I wanted to know at which share of P replaced by N the density of BaPd2SbP (P4mm) reaches 7.395 g/cm³, within 0.020 g/cm³. I answered this with calculations using PBEsol in VASP. Calculations are possible at 0, 25, 50, 75 and 100 % only, and at no other setting.

A first calculation at 75 % gives 7.715 g/cm³. The value is too high. With a single run the direction is not yet clear, so I tried 100 % next, which gives 7.848 g/cm³. A straight line through the last two runs reaches the target at about 15 %. The nearest setting available is 25 %, which gives 7.503 g/cm³. The linear estimate from the last two runs is about 2 %. I used 0 %, the nearest setting available, and it gives 7.404 g/cm³. The result meets the target of 7.395 g/cm³ within the tolerance, so the search ends after four runs.